For LaS (rock salt), which share of S replaced by Te brings the maximum zone-centre vibration frequency to 143 cm⁻¹? We accept a result within 5 cm⁻¹. Calculations are done with PET-OMAD-S, using UPET. The available settings are 0, 25, 50, 75 and 100 %. No other values can be run.

The search begins at 75 %, where the value is 170 cm⁻¹. The result lies above the target. To see which way to move, we run at 25 %. The value there is 212 cm⁻¹. That step went the wrong way. A run on the other side, at 100 %, gives 145 cm⁻¹. The tolerance is met, and no further run is needed.